I used PBE in GPAW 26.7.0 to find which of 13 crystals with the wurtzite structure reaches a minimum direct gap of 1.35 eV. The tolerance was 0.10 eV, and each run covered one candidate. The structures were not relaxed with the method used here. That step was done with PBEsol. Below is the mean atomic mass of each candidate, known before the search.

| candidate | mean atomic mass (u) |
|---|---|
| ZnTe | 96 |
| ZnO | 41 |
| AlAs | 51 |
| BN | 12 |
| AlP | 29 |
| ZnSe | 72 |
| InP | 73 |
| AlN | 20 |
| BP | 21 |
| SiSn | 73 |
| SiC | 20 |
| CdTe | 120 |
| SnS | 75 |

For crystals with the wurtzite structure, earlier results link the two properties in opposite directions. Those with a higher mean atomic mass mostly have a smaller minimum direct gap. I picked candidates on that basis. I started with AlAs, which gives 1.79 eV. The value is too high. Next came InP, with a higher mean atomic mass of 73 u. That gives 0.75 eV. From the last two runs, a linear estimate gives a mean atomic mass of roughly 60 u. ZnSe has 72 u, the nearest of those left. The result is 1.42 eV. So this is the crystal that meets 1.35 eV.